The pressure at which the density of CaS (rock salt) equals 2.720 g/cm³, to within 0.008 g/cm³, is found by calculations in Quantum ESPRESSO 7.5 with PBEsol. Only the following settings are available for calculation: 0, 1, 2, 3 and 4 GPa.

Starting at 0 GPa gives 2.683 g/cm³.
The current result is too low. It is known that pressure raises the density. The search therefore moves to 1 GPa, which yields 2.725 g/cm³.
The result lies within the tolerance, and the search stops here, after two runs.
The interpolated setting for exactly 2.720 g/cm³ is about 0.88 GPa.